# A crystal of the required minimum direct gap among crystals of space group P-4m2

The exercise asked which of 10 crystals of space group P-4m2 had a minimum direct gap of 0.52 eV, within 0.02 eV. The minimum direct gap was calculated with rSCAN in VASP, one candidate at a time. The structures used here had first been relaxed with a different method, PBEsol. Before any runs were made, the mean atomic mass of every candidate was available, and the table listed it.

\begin{tabular}{lr}
\hline
candidate & mean atomic mass (u) \\
\hline
HgZnTe2 & 130 \\
AlGa7Sb8 & 93 \\
Tl2Ge2Br3Cl3 & 90 \\
Si3Ge & 39 \\
Si3Sn & 51 \\
GaInN2 & 53 \\
Rb2Ge2Br3Cl3 & 66 \\
HfTiSe4 & 90 \\
K2Ge2Br3Cl3 & 57 \\
LuTaO4 & 70 \\
\hline
\end{tabular}

The choice was guided by earlier results for crystals of space group P-4m2: among them, a higher mean atomic mass mostly came with a smaller minimum direct gap. The first candidate was Si3Ge, whose minimum direct gap came out as 0.86 eV. The last value exceeded the target, so Si3Sn, with its higher mean atomic mass of 51 u, was calculated next, giving 0.68 eV. A straight line through the last two results put the target at a mean atomic mass of about 62 u. Of the remaining candidates, Rb2Ge2Br3Cl3 came nearest, at 66 u, and gave 0.57 eV. Drawing a straight line through the last two results, we estimated that the target lay at a mean atomic mass of about 73 u. The closest remaining candidate was LuTaO4 (70 u), which gave 3.34 eV. The rule of thumb failed for LuTaO4, whose result moved away from the target. Since mean atomic mass evidently did not settle the matter alone, we carried on. Since the last result was too high, a candidate with a higher mean atomic mass was taken. For HgZnTe2 (130 u), 0.53 eV was obtained. This crystal fell within the tolerance, so the search was complete after five runs.